Among 14 crystals of space group P1, the one with a density of 10.778 g/cm³, within 0.500 g/cm³, is sought. The density is calculated with PBE in the unnamed code for one candidate at a time. The following table gives the known mean atomic mass of every candidate.

| candidate | mean atomic mass (u) |
|---|---|
| Zn3Se2S | 64.4 |
| Al3Ga5In2Tl2N12 | 51.5 |
| Al8N7 | 20.9 |
| Cu5AuRu2 | 89.6 |
| GaCu6Si | 59.9 |
| Al3GaIn3B3N10 | 33.4 |
| Pt3RhRuOs11 | 180.1 |
| TiAl | 37.4 |
| Cu3Ag2RhIr6 | 138.6 |
| BeSe3 | 61.5 |
| Ta3AlSn2Bi2O16 | 61.7 |
| HfIn4SiO6 | 63.5 |
| TiBe14Al5 | 15.4 |
| Al3Ga4N7 | 32.7 |

In earlier results for crystals of space group P1, the density is mostly higher when the mean atomic mass is higher. The selection of candidates is based on this.

A first calculation is made for BeSe3, yielding 4.009 g/cm³. A higher mean atomic mass is sought in the next candidate because the last result lies below the target. This leads to Cu5AuRu2, with 89.6 u, which gives 11.111 g/cm³. With this result inside the tolerance, the crystal is identified as the one sought, after two runs.